The task is to find the share of O replaced by N at which TiIrO4 (Cmmm) has a density of states near the Fermi level of 0.254 states/eV per atom. A result within 0.005 states/eV per atom counts. We use r2SCAN in the unnamed code. The available settings are 0, 3.12, 6.25 and 12.5 %. No values in between can be computed here.

The first run is at 3.12 %. It gives 0.344 states/eV per atom. That is too high. One run does not tell us which way to go. So we make a second run, at 12.5 %. It gives 0.253 states/eV per atom. That meets the tolerance. No further runs are needed. An interpolation between runs puts exactly 0.254 states/eV per atom at roughly 12.40 %.